Finding a set ionisation energy among films that contain aluminium

Question: which of 11 films that contain aluminium has an ionisation energy of 6.012 eV, within 0.030 eV? The ionisation energy is calculated with PBE0@PBE in GPAW, one candidate at a time. Relaxation of the structures was done earlier, with PBE.

The table below gives the band gap of every candidate. These values come from earlier calculations.

| candidate | crystal structure | film | band gap (eV) |
|---|---|---|---|
| AlGa2As3(010) | Imm2 | 18.3 Å | 2.274 |
| AlGaInAs3(010) | Imm2 | 6.2 Å | 1.599 |
| Al5Ga5As6P4(11-20) | – | 10 Å, P at the surface | 2.102 |
| AlGaB2N4(11-20) | P3m1 | 4.3 Å | 3.534 |
| Al3In2N5(11-20) | – | 8 Å, In at the surface | 2.434 |
| GaAlSb2(11-20) | P3m1 | 8.8 Å | 2.079 |
| AlGaInP3(010) | Cm | 8.0 Å | 2.831 |
| Al2SbAs(11-20) | R3m | 10.6 Å | 1.734 |
| AlP(10-10) | wurtzite | 6.7 Å | 3.281 |
| Al2GaAsP2(010) | Imm2 | 3.9 Å | 3.321 |
| Ga3AlAs4(11-20) | P3m1 | 6.1 Å | 2.170 |

Earlier results for films that contain aluminium show that a larger band gap mostly goes with a higher ionisation energy. This guides the choice.

The first candidate is AlGaInAs3(010). Its ionisation energy is 5.757 eV. Too low, so the search moves to a larger band gap. Al5Ga5As6P4(11-20) has 2.102 eV and gives 6.018 eV. This crystal meets the target. Done.